I looked for the biaxial strain in the (11-20) plane at which the strain normal to the plane of GaCuO2 (P6_3/mmc) comes to 0.868 %, within 0.080 %, using LDA in VASP 6.6.1. Settings other than -1, -0.5, +0.5 and +1 % cannot be run.

At -0.5 %, the first run gives 0.410 %.

The value so far is too low. Since a crystal that is stretched in a plane usually gets thinner across it, the next run was -1 %, which gave 0.851 %. This meets the target of 0.868 % within the tolerance, and the search stops after two runs.